**Searching among films with (100) faces that contain silicon for a wanted work function**

The question here was which of the 11 films with (100) faces that contain silicon reaches a work function of 3.49 eV to within 0.05 eV. I used PBE in VASP 6.6.1 and calculated the candidates one after the other. I started from earlier calculations of the mean nearest-neighbour distance, which I collected for all candidates in this table:

\begin{tabular}{lrrr}
\hline
candidate & crystal structure & film & mean nearest-neighbour distance (Å) \\
\hline
PdPtSiGe(100) & Pmn2\_1 & 7.2 Å & 2.43 \\
SrSi(100) & Cmcm & 7.2 Å & 2.86 \\
ZrSi(100) & Pnma & 10.5 Å & 2.58 \\
BaSr2Si3(100) & – & 8 Å, Sr at the surface & 2.88 \\
WSiGe(100) & Cmmm & 7.0 Å & 2.56 \\
YTiSi(100) & P4/nmm & 10.1 Å & 2.74 \\
TiCoSi(100) & Pnma & 6.1 Å & 2.31 \\
SrAuSi3(100) & I4mm & 4.5 Å & 2.67 \\
Ti2PdPtSi2(100) & Pmn2\_1 & 7.6 Å & 2.47 \\
HfCo2Si2(100) & I4/mmm & 7.5 Å & 2.34 \\
NiPdSiGe(100) & Pmn2\_1 & 5.2 Å & 2.34 \\
\hline
\end{tabular}

My choice was guided by a trend in earlier results for films with (100) faces that contain silicon: those with a larger mean nearest-neighbour distance mostly have a smaller work function.

The first candidate I calculated was NiPdSiGe(100), and its work function came out as 4.47 eV. Since the result was above the target, I moved to a larger mean nearest-neighbour distance and tried SrAuSi3(100) (2.67 Å), which gave 4.00 eV. The value was too high. I therefore picked BaSr2Si3(100), with a larger mean nearest-neighbour distance of 2.88 Å, and got 3.37 eV. I drew a straight line through my last two results, which reaches the target at a mean nearest-neighbour distance of roughly 2.84 Å. I therefore chose SrSi(100), whose mean nearest-neighbour distance is 2.86 Å, and got 3.34 eV. The result of SrSi(100) went against the trend I had assumed, which means the mean nearest-neighbour distance does not explain everything. I continued with the remaining candidates. Since the result was below the target, I moved to a smaller mean nearest-neighbour distance and tried YTiSi(100) (2.74 Å), which gave 3.52 eV. So this is the crystal I was searching for, and I stopped at this point.